### Setting the change in volume per atom of ReMoTe2S2 (P-6m2) through the pressure

This section finds the pressure that gives ReMoTe2S2 (P-6m2) a change in volume per atom of -5.0 %. The tolerance is 0.3 %. PBE+D3(BJ) calculations in VASP 6.6.1 are used. The choice of setting is limited to 1.5, 3, 4.5 and 6 GPa.

First run: 1.5 GPa, giving -2.7 %.

The search started at an end of the range. That result is too high. The remaining settings all lie on one side. We run 3 GPa next and obtain -4.9 %. The target is met within the tolerance, and the search is complete.